The question is which of 9 crystals of three elements reaches a band gap of 2.689 eV to within 0.100 eV. Candidates are calculated one after another with revPBE+D3(BJ) in Quantum ESPRESSO. No relaxation was performed at this stage. The structures had already been relaxed with PBE. Already available for all candidates is the mean atomic mass, tabulated below.

<table>
<tr><th>candidate</th><th>mean atomic mass (u)</th></tr>
<tr><td>GaBP2 (P-4m2)</td><td>36</td></tr>
<tr><td>GaAlSb2 (P-4m2)</td><td>85</td></tr>
<tr><td>MgGeO3 (R-3)</td><td>29</td></tr>
<tr><td>Rb2SnBr6 (Fm-3m)</td><td>85</td></tr>
<tr><td>MgIn2O4 (spinel)</td><td>45</td></tr>
<tr><td>Li2AgSb (Cmcm)</td><td>61</td></tr>
<tr><td>Cu2SeS (P3m1)</td><td>60</td></tr>
<tr><td>MgSiO3 (R-3)</td><td>20</td></tr>
<tr><td>MgSnO3 (R-3)</td><td>38</td></tr>
</table>

Earlier results for crystals of three elements show that those with a higher mean atomic mass mostly have a smaller band gap. This guides the choice of candidates.

1. The search starts with MgSiO3, which gives 5.981 eV.
2. The result exceeds the target. The next candidate therefore has a higher mean atomic mass: Cu2SeS (60 u), which gives 0.000 eV.
3. Linear estimate from the last two results: a mean atomic mass of about 42 u. The closest candidate left is MgIn2O4, at 45 u, which gives 1.983 eV.
4. A straight line through the last two results puts the target at a mean atomic mass of about 40 u. Of the remaining candidates, MgSnO3 (38 u) comes nearest, and it gives 2.691 eV.

MgSnO3 meets the target of 2.689 eV with 2.691 eV, after four runs.